This search looked for the pressure that brought the lattice parameter c of LiSiBO4 (I-4) to 6.640 Å, within 0.010 Å, using PBEsol calculations in VASP. Runs were possible only at 0, 5, 10 and 15 GPa.

The starting point was 0 GPa, where the value came out as 6.837 Å. The last value was too high. The next setting, 5 GPa, was taken from the side indicated by the fact that pressure usually shortens the lattice parameters, and the run gave 6.755 Å.

A straight line through the last two runs reached the target at about 12.0 GPa. The nearest available setting was 10 GPa, which gave 6.682 Å. From the last two runs, a linear estimate placed the target near 12.9 GPa. The closest setting that could be used was 15 GPa, where the value was 6.614 Å. The search closed with no setting inside the tolerance. The results for 10 GPa and 15 GPa, two neighbouring settings, lay on either side of 6.640 Å. Of these, 15 GPa was closer, giving 6.614 Å. A linear estimate put the target at roughly 13.1 GPa.